## Pressure required for a chosen c-axis product of resistivity and mean free path in RuO2 (rutile)

Target: a c-axis product of resistivity and mean free path of 11.587 ×10⁻¹⁶ Ω m² for RuO2 (rutile), to within 0.009 ×10⁻¹⁶ Ω m², by varying the pressure. Calculations were done with PBE in VASP. The settings open to us are limited to 0, 1.5, 3 and 4.5 GPa.

The run at 0 GPa comes out at 11.372 ×10⁻¹⁶ Ω m². Starting from an extreme setting gave a value below the target. That leaves only the settings on one side, and 1.5 GPa comes next, at 11.542 ×10⁻¹⁶ Ω m². That step went the right way but not far enough, so we moved on to 3 GPa, which gives 11.562 ×10⁻¹⁶ Ω m². A straight line through the last two runs reaches the target at about 4.9 GPa. The nearest available setting is 4.5 GPa, which gives 11.584 ×10⁻¹⁶ Ω m². This is close enough to 11.587 ×10⁻¹⁶ Ω m², and the search ends after four runs.